# Search among crystals that contain aluminium for a target effective hole mass

Target: effective hole mass of 0.37 mₑ, tolerance 0.02 mₑ. Candidates: 10 crystals that contain aluminium. Method: r2SCAN. Program: the unnamed code. Calculations are made one candidate at a time. For each candidate, the minimum direct gap from earlier calculations is as follows.

| candidate | structure | minimum direct gap (eV) |
|---|---|---|
| AlIn2B3N6 | P31m | 2.441 |
| Y2ScAlN4 | Cm | 1.612 |
| Al2GaInN4 | P-6m2 | 2.146 |
| MgAl2SnO6 | R32 | 2.292 |
| AlGa2Sb3 | I-4m2 | 0.782 |
| AlGa5N6 | R3 | 2.748 |
| YAlN2 | P4/mmm | 0.929 |
| Al3Ga2As5 | R3m | 1.481 |
| AlIn7N8 | Cm | 0.451 |
| Al2In3P5 | I-4m2 | 1.659 |

For crystals that contain aluminium, earlier results indicate that minimum direct gap and effective hole mass mostly rise together: a larger minimum direct gap goes with a larger effective hole mass. This relation is used to select candidates.

1. Run 1, AlGa2Sb3: 0.11 mₑ.
2. The value is too low. Al2In3P5, with its larger minimum direct gap of 1.659 eV, is calculated next and yields 0.27 mₑ.
3. The two most recent results, on a straight line, reach the target at a minimum direct gap of approximately 2.207 eV. Calculated next: Al2GaInN4 (2.146 eV), with 0.60 mₑ.

Outcome: no match. Expected range of minimum direct gap, derived from the results so far and the search rule: 1.659 eV to 2.146 eV. Untried candidates within this range: none. Closest computed value: 0.27 mₑ, for Al2In3P5. Runs performed: three runs.